## Mean nearest-neighbour distance of TiVO4 (Cmmm) as a function of biaxial strain in the (100) plane

At which biaxial strain in the (100) plane does the mean nearest-neighbour distance of TiVO4 (Cmmm) reach 1.8967 Å, within 0.0010 Å? Calculations with PBEsol in VASP answer this question. For this search, the permitted settings are -2.4, -1.6, -0.8 and 0 % and no others.

The search begins at -0.8 %, which gives 1.9123 Å.
So far the value is too high. Since stretching a crystal usually moves its atoms apart, the next setting lies on the side that corrects this, and -1.6 % gives 1.9043 Å.
According to a straight line through the last two runs, about -2.36 % should meet the target. The run at -2.4 %, the closest setting, gives 1.8964 Å.
After three runs, the setting -2.4 % gives 1.8964 Å, which meets the target.